So, for LiFeP (P4/nmm), we're looking for the thickness of a film with (100) faces where the mean nearest-neighbour distance comes out at 2.304 Å, within 0.002 Å. Each run is a PET-OMat-S calculation in UPET 0.3.1. Here the choice is fixed in advance: a run is possible at 3.6, 5.5, 7.3 and 9.1 Å and at no other setting.

We start at 9.1 Å and get 2.311 Å.
Look at where we started: an end of the range, and the value was already too high. Only one direction is left, so we go to 5.5 Å, which gives 2.296 Å.
Somewhere between 5.5 Å and 9.1 Å the target must be crossed, so we take 7.3 Å and get 2.304 Å.
Close enough to 2.304 Å, and the search ends after three runs.

Now lining up the runs in the order they were made gives the following table.

```
thickness (Å)  mean nearest-neighbour distance (Å)
9.1                                          2.311
5.5                                          2.296
7.3                                          2.304
```